## Finding a chosen formation energy in one of the crystals of space group P1 that contain nitrogen

Which of 10 crystals of space group P1 that contain nitrogen has a formation energy of −0.6024 eV/atom, within 0.0400 eV/atom? The formation energy is calculated for one candidate at a time, with PET-MAD-S 1.6 in UPET. The following table gives the volume per atom of each candidate. All values come from earlier calculations.

| candidate | volume per atom (Å³) |
|---|---|
| AlIn5SbAs3PN | 25.38 |
| Sc4AlGa2BN8 | 10.81 |
| Al3Ga5P4N4 | 15.13 |
| TaNbN | 13.42 |
| Al5Ga3P4N4 | 15.02 |
| Mg4SiGe3N8 | 11.46 |
| Ga6AsP4N | 18.87 |
| ScAl2InN4 | 12.43 |
| AlIn5SbAs3N2 | 23.30 |
| MgZn3Si4N8 | 10.36 |

Guide for this search: among crystals of space group P1 that contain nitrogen, those with a larger volume per atom mostly have a higher formation energy. This comes from earlier results.

The first candidate is AlIn5SbAs3N2. Its formation energy comes out as −0.1943 eV/atom.

The value is too high, so the search moves to a smaller volume per atom. Al3Ga5P4N4 has 15.13 Å³, and its result is −0.5855 eV/atom.

This is the crystal the search was for. The search ends.